The change in volume per atom of MgZrAl2O6 (R32) and the pressure needed to reach a given value

Using PBE in VASP 6.6.1, we search for the pressure at which the change in volume per atom of MgZrAl2O6 (R32) equals −0.768 % to within 0.100 %. In answering this, we are restricted to the settings at which a run can be made, namely 1.5, 3, 4.5 and 6 GPa.

At 3 GPa, the first calculation gives a value of −1.552 %. We are below the target and need a second point to see which way to go. At 6 GPa the calculation gives −2.970 %. If we draw a straight line through the last two results, it meets the target at roughly 1.3 GPa. We therefore run at 1.5 GPa, the closest setting available, and obtain −0.793 %. Since this is within the tolerance of the target, the search ends at this point.